Calculations with PBE in SIESTA 5.4.2 search 11 crystals of three elements for a formation energy of -0.396 eV/atom, within 0.070 eV/atom, one candidate at a time.

The following table gives the known mean atomic mass of all candidates.

```
candidate   structure  mean atomic mass (u)
ZrBrCl         P4/nmm                 68.86
BaLaBi         I4/mmm                161.74
LiTaO3            R-3                 47.18
Co3Ni2Si10       R-3m                 38.34
Zr2Co3Ni         R-3m                 69.66
Al2SbAs         P-4m2                 62.66
SrMgO4         P2_1/c                 29.32
TiBiO3           R-3c                 60.97
CaMgO4         P2_1/c                 21.40
Zn3HgTe4         P3m1                113.39
Na4TaO4          I4/m                 37.43
```

The choice follows a trend from earlier results for crystals of three elements: those with a higher mean atomic mass mostly have a higher formation energy. First in line is SrMgO4, with a calculated formation energy of -1.809 eV/atom. That is too low, so the next candidate has a higher mean atomic mass: Zn3HgTe4, at 113.39 u. It gives -0.299 eV/atom. Too high, so we pick a crystal with a lower mean atomic mass. The choice is Zr2Co3Ni, at 69.66 u, which gives -0.342 eV/atom. This matches the target of -0.396 eV/atom, and the search stops after three runs.